We want the biaxial strain in the (001) plane at which Sr2TaAlO6 (P4/mmm) has a mean nearest-neighbour distance of 2.080 Å, within 0.001 Å. The calculations for this are done with PET-MAD-S 1.6 in UPET 0.3.1. The available settings are -2, -1, 0, +1 and +2 %, and runs can only be done at these values.

The first run, at +2 %, gives 2.087 Å. The value so far is too high. Since stretching a crystal usually moves its atoms apart, the next run uses +1 %, and it gives 2.084 Å.

With a straight line through the two latest results, we expect the target near -0.3 %. The nearest setting we have is 0 %, and there we get 2.080 Å. We have hit the target of 2.080 Å closely enough, so no more runs are needed. In total the search took three runs.

The table below lists every run described above, in the order in which it was made.

| strain (%) | mean nearest-neighbour distance (Å) |
|---|---|
| 2 | 2.087 |
| 1 | 2.084 |
| 0 | 2.080 |